This section finds the biaxial strain in the (0001) plane giving V4InC3 (P6_3/mmc) a mean nearest-neighbour distance of 2.1327 Å, within 0.0010 Å, using PET-OMAD-S calculations in UPET 0.3.1. The data set contains runs at 0, +1.5, +3 and +4.5 % and at no other settings.

At +4.5 %, the first calculation yields 2.1527 Å. Value so far: too high. Physically, stretching a crystal usually moves its atoms apart. The search therefore moves to +1.5 %, with the result 2.1374 Å.

From the last two points, a straight line predicts the target at about +0.6 %. Running at 0 %, the nearest available value, gives 2.1300 Å. Between 0 % and +1.5 %, which are neighbours in the set of settings, the result crosses 2.1327 Å without coming within the tolerance. Closest: 0 %, 2.1300 Å. Estimated position of 2.1327 Å by linear interpolation: about +0.5 %.